This section determines, by PBEsol calculations in VASP 6.6.1, the strain along [1-100] under uniaxial stress that brings the uniaxial stress of ZrHfN2 (P-6m2) to 7.401 GPa within 0.700 GPa. Calculations are available only at the following settings: -1.6, -0.8, +0.8 and +1.6 %.

Run 1: at -0.8 %, result -3.682 GPa.

It is known that more stretching needs more tensile stress. With the present value too low, the next run uses +1.6 % and gives 7.244 GPa. The result lies within the tolerance, so the search ends here.